# Finding the biaxial strain in the (0001) plane that gives ZrHf (WC type) its target mean nearest-neighbour distance

At which biaxial strain in the (0001) plane does the mean nearest-neighbour distance of ZrHf (WC type) come to 3.1235 Å, within 0.0007 Å? We answer this with PBEsol runs in VASP 6.6.1. The only settings we can calculate are 0, +1, +2 and +3 %.

The run at +2 % gives 3.1141 Å. The result lies below the target. To find out which way to go, we run at 0 % and get 3.1236 Å.

This meets the target of 3.1235 Å, so no further runs are needed. We interpolate between runs and find that exactly 3.1235 Å corresponds to about +0.02 %.